Search for the strain along [100] under uniaxial stress that gives PtRu11 (Pmm2) a target density

For PtRu11 (Pmm2), the strain along [100] under uniaxial stress is varied until the density equals 13.144 g/cm³ within 0.010 g/cm³. All runs use r2SCAN in VASP. Runs are restricted to the settings -0.75, 0, +0.75 and +1.5 %.

First, 0 % is tried, giving 13.213 g/cm³. So far the result is too high. It is known that stretching a crystal usually lowers its density. The next setting was therefore +0.75 %, which gave 13.164 g/cm³. The last change moved toward the target without reaching it. At +1.5 %, further along, 13.116 g/cm³ is obtained. The results of +0.75 % and +1.5 %, two neighbouring settings, lie on either side of 13.144 g/cm³. Neither is within the tolerance, so no setting is found. The nearer result is that of +0.75 %, 13.164 g/cm³. Interpolating linearly gives an estimate of about +1.06 %.